**Determination of the share of Mo replaced by Hf giving a set density of states near the Fermi level for TiTa3Mo4 (Cmm2)**

The share of Mo replaced by Hf is sought at which the density of states near the Fermi level of TiTa3Mo4 (Cmm2) comes to 0.872 states/eV per atom, within 0.009 states/eV per atom. The density of states near the Fermi level is calculated with WC in SIESTA. Structures: relaxed with PBEsol before these calculations. Runs can be made only at 0, 6.25, 12.5 and 25 %.

First run, at 25 %: 1.046 states/eV per atom. Since the first run already sat at an end of the range and came out too high, every remaining candidate lies on one side of it. Next: 6.25 %. Result: 0.913 states/eV per atom. By a straight line through the last two points, the target lies at about 0.5 %. Next run at 0 %, the nearest possible setting, gives 0.866 states/eV per atom. That meets the target of 0.872 states/eV per atom within the tolerance, so no further run is needed.